**Matching a target effective hole mass across crystals that contain aluminium**

We search 16 crystals that contain aluminium for an effective hole mass of 2.56 mₑ within 0.08 mₑ, calculating each candidate separately with r2SCAN in VASP.

Each candidate already has a band gap from earlier calculations. The table collects these values.

```
candidate,band gap (eV)
AlGa2N3 (C2/m),1.483
MgAlInO4 (Imma),3.382
AlGa2BP4 (Cm),1.169
BaHfAl2O6 (R32),3.758
Al3Ga3AsP5 (Cm),1.842
ZnAl2SnN4 (Pm),1.239
Mg3Al2N4 (C2/c),3.486
Al2B3Sb5 (C2),0.877
Al3Ga3Sb2As4 (Cm),1.045
Al8Sb3As2P3 (Pm),0.966
AlInO3 (R-3),3.323
Y3Ta2Al3O14 (C2),3.952
Al5AsP4 (Cm),1.824
La2Sc8AlInN12 (C2/m),0.993
Sc3Al3GaIn4BN12 (P3),1.667
AlGaInAs3 (Imm2),0.960
```

The search draws on a trend from earlier results: crystals that contain aluminium with a larger band gap mostly have a larger effective hole mass. The first candidate is AlGa2N3, with an effective hole mass of 0.66 mₑ. Since the value is too low, we move to a larger band gap and calculate Y3Ta2Al3O14 (3.952 eV), which yields 2.53 mₑ. That matches the target of 2.56 mₑ within the tolerance, and the search ends after two runs.